Question for this entry: which of the 12 crystals of space group Pmm2 that contain nitrogen reaches a density of 11.57 g/cm³ (within 0.30 g/cm³)? Each candidate gets its own r2SCAN calculation in GPAW 26.7.0. Candidates with their mean atomic mass, known in advance:

```
candidate  mean atomic mass (u)
Zr2HfTiN4                  58.1
WMoN2                      77.0
NbVN2                      43.0
TaNbCN                     75.0
CrWN2                      66.0
Al3InP3N                   37.8
HfTiMo2N4                  59.3
TaNb7N8                    59.0
TaNbN2                     75.5
Ti2CN                      30.4
ZrHfMo2N4                  64.7
NbVCN                      42.5
```

I go by a trend among crystals of space group Pmm2 that contain nitrogen: a higher mean atomic mass usually comes with a higher density.

The first candidate is NbVCN, and its density comes out as 6.11 g/cm³. That falls short, so I went to a higher mean atomic mass with TaNbCN (75.0 u): 11.19 g/cm³. That is too low, so next is a crystal with a higher mean atomic mass: WMoN2, at 77.0 u. It gives 12.60 g/cm³. Too high. I moved to TaNbN2, whose mean atomic mass is lower (75.5 u), and got 11.60 g/cm³. That matches 11.57 g/cm³ within tolerance, so I have my crystal.